The objective is to find, among 12 crystals of three elements, a crystal whose minimum direct gap is 0.6 eV within 0.1 eV. Each candidate is calculated separately with mTASK in VASP 6.6.1. Structural relaxation was carried out in advance with r2SCAN, not with the method used for the values reported here. Known values of the mean atomic mass for the candidates are as follows.

| candidate | structure | mean atomic mass (u) |
|---|---|---|
| MgZnSe2 | R3m | 62 |
| Al2In3P5 | R3m | 55 |
| CuInS2 | P-4m2 | 61 |
| CaMoN2 | P6_3/mmc | 41 |
| CdSiP2 | P-4m2 | 51 |
| Ga7As6P | R3m | 69 |
| Ga2In3As5 | Imm2 | 86 |
| MgZn2O3 | Cmc2_1 | 34 |
| InCuTe2 | P-4m2 | 108 |
| TiSi3O8 | C2/m | 22 |
| InCuSe2 | P-4m2 | 84 |
| CdGeAs2 | I-42d | 84 |

The selection relies on a trend seen in earlier results for crystals of three elements: those with a higher mean atomic mass mostly have a smaller minimum direct gap.

The initial candidate is CaMoN2, which gives 1.4 eV.

Since the result exceeds the target, the next candidate should have a higher mean atomic mass. This is CuInS2 (61 u), which gives 0.9 eV.

The linear estimate based on the last two results corresponds to a mean atomic mass of approximately 73 u. The next candidate is therefore Ga7As6P, with 69 u, which gives 1.7 eV.

Contrary to the rule of thumb, the result for Ga7As6P is further from the target than before. This shows that the mean atomic mass is not all that matters, and the search goes on. Since the result exceeds the target, the next candidate should have a higher mean atomic mass. This is Ga2In3As5 (86 u), which gives 0.8 eV.

To lower the result, the next crystal has a higher mean atomic mass: InCuTe2, at 108 u. Its calculation gives 0.7 eV.

The crystal sought has thus been found after five runs.